Target: a formation energy of -3.0400 eV/atom, with a tolerance of 0.1000 eV/atom. Candidates: 13 crystals of four elements. Each is calculated in turn with MACE-MPA-0+D3(BJ) in MACE. Below, each candidate appears with its mean atomic mass, which is already known.

<table>
<tr><th>candidate</th><th>structure</th><th>mean atomic mass (u)</th></tr>
<tr><td>ScGaIn2As4</td><td>P3m1</td><td>80.5</td></tr>
<tr><td>Ba3Si6N2O12</td><td>P-3</td><td>34.8</td></tr>
<tr><td>Sr2ZrHfO6</td><td>P4/m</td><td>54.1</td></tr>
<tr><td>Ga4TeSeS2</td><td>Cm</td><td>68.7</td></tr>
<tr><td>In3AsPN</td><td>Cm</td><td>77.4</td></tr>
<tr><td>LaTaPb2O6</td><td>C2/m</td><td>83.0</td></tr>
<tr><td>SrHfAl2O6</td><td>R32</td><td>41.6</td></tr>
<tr><td>Al2GaIn9Se12</td><td>P31m</td><td>87.7</td></tr>
<tr><td>GaInSeS</td><td>Pm</td><td>73.9</td></tr>
<tr><td>Al3Ga5In2N10</td><td>Pm</td><td>40.0</td></tr>
<tr><td>CsZr2BiO6</td><td>P4/mmm</td><td>62.0</td></tr>
<tr><td>KYSi2O6</td><td>I-42m</td><td>28.0</td></tr>
<tr><td>Sr2HfSnO6</td><td>P4/m</td><td>56.8</td></tr>
</table>

Earlier results for crystals of four elements point to a trend. A higher mean atomic mass mostly comes with a higher formation energy, so we pick candidates accordingly.

For CsZr2BiO6, the first crystal calculated, the formation energy is -2.6472 eV/atom. The last value is too high. A lower mean atomic mass points to Sr2HfSnO6, at 56.8 u, which gives -3.0719 eV/atom. That matches the target within the tolerance. This crystal is the one we were looking for.